Goal: a mean nearest-neighbour distance of 2.3521 Å for Zr2CN (P4/mmm), within 0.0030 Å, by choice of biaxial strain in the (100) plane. The runs are done with PBE in CP2K. Only the settings -1.5, 0, +1.5 and +3 % are available for runs.

The first run, at 0 %, gives 2.3341 Å. So far the result is too low. We know that stretching a crystal usually moves its atoms apart. This points to +3 % as the next setting, which gives 2.3520 Å. The value is close enough to the target, so the search ends after two runs.